Which of these 12 crystals that contain indium has a band gap of 2.144 eV, to within 0.100 eV? We work through them one at a time with LAK in VASP. Before these calculations, all structures had been relaxed with PBEsol. We have the mean atomic mass for all candidates in hand. Here it is.

```
candidate	structure	mean atomic mass (u)
In2Cd3O6	R3m	60.3
YSc2InN4	I4/mmm	43.7
Sc2GaIn3N6	Cm	49.0
Sc4In2SbAs	P4/mmm	75.8
GaInO3	R3	46.5
AlIn4N5	R-3m	55.6
AlGaInAs3	P1	72.7
Al3InAu2	Fmm2	98.3
In2O3	C2/m	55.5
AlIn2As3	Imm2	80.2
ScInSiGeO7	P1	33.9
InBSb2	R3m	92.3
```

Earlier results for crystals that contain indium show that those with a higher mean atomic mass mostly have a smaller band gap. We use this to guide the choice among the candidates.

We begin with AlIn2As3 and obtain 1.318 eV.

That is too low, so next we take a crystal with a lower mean atomic mass: AlGaInAs3, whose mean atomic mass is 72.7 u. It gives 1.630 eV.

A linear estimate from the last two results points to a mean atomic mass of about 60.3 u. The closest remaining candidate is In2Cd3O6, at 60.3 u. It gives 0.597 eV.

With In2Cd3O6 we went further from the target instead of closer. The mean atomic mass clearly does not decide everything, but we continue. Since we fell short, we look for a lower mean atomic mass. ScInSiGeO7, at 33.9 u, gives 4.182 eV.

The linear estimate says a mean atomic mass of about 48.9 u. We pick Sc2GaIn3N6, whose mean atomic mass of 49.0 u is the closest available, and obtain 2.201 eV.

The result lies within the tolerance, so this crystal is the one we wanted.